To find out which biaxial strain in the (0001) plane gives BAs (P6_3/mmc) a maximum zone-centre phonon frequency without LO shift of 860 cm⁻¹, within 3 cm⁻¹, we carry out a series of LDA calculations in CP2K 2026.2. Calculations are available only at the following settings: -1, -0.5, 0, +0.5 and +1 %.

Starting at 0 %, the result is 842 cm⁻¹. Being below the target, this result calls for a second run to find the trend. At +1 % we obtain 811 cm⁻¹.

Drawing a straight line through the two most recent results, the target lies at roughly -0.58 %. At the nearest setting, -0.5 %, the result is 858 cm⁻¹. With that, the target is met within the tolerance, and the search ends.